In search of the right biaxial strain in the (100) plane: the minimum direct gap of AlIn2N3 (Cmc2_1)

At which biaxial strain in the (100) plane does the minimum direct gap of AlIn2N3 (Cmc2_1) come to 1.92 eV, within 0.01 eV? I tried to answer this with HSE06 calculations in VASP. The atomic positions and cells had been relaxed with PBE before I ran these calculations. I could only run the calculations at -2.4, -1.6, -0.8 and 0 %, so the answer has to come from those settings.

I started at -0.8 % and got 1.97 eV. The value is above the target. With only one point I cannot yet tell the direction, so my second run is at -1.6 %, giving 2.01 eV. The linear estimate from the last two runs is about +0.20 %. The nearest setting I can use is 0 %, which gives 1.92 eV. That result lies within the tolerance, so three runs were all it took.